## Biaxial strain in the (001) plane required for a target maximum zone-centre phonon frequency without LO shift in BaZrO3 (cubic perovskite)

This section determines the biaxial strain in the (001) plane for which BaZrO3 (cubic perovskite) has a maximum zone-centre phonon frequency without LO shift of 537.9 cm⁻¹, with a tolerance of 4.0 cm⁻¹. The calculations were done with VASP at the PBE level. Runs are limited to -2.25, -1.5, -0.75 and 0 %.

The search starts at 0 %, with a result of 467.8 cm⁻¹. Run 1 was made at an extreme setting. Its result falls short of the target, which leaves the settings on one side as the only candidates. -1.5 % follows and yields 513.7 cm⁻¹.

A straight line through the last two runs reaches the target at about -2.29 %. The nearest available setting is -2.25 %, which gives 539.3 cm⁻¹. The deviation from the target is within the tolerance, which ends the search.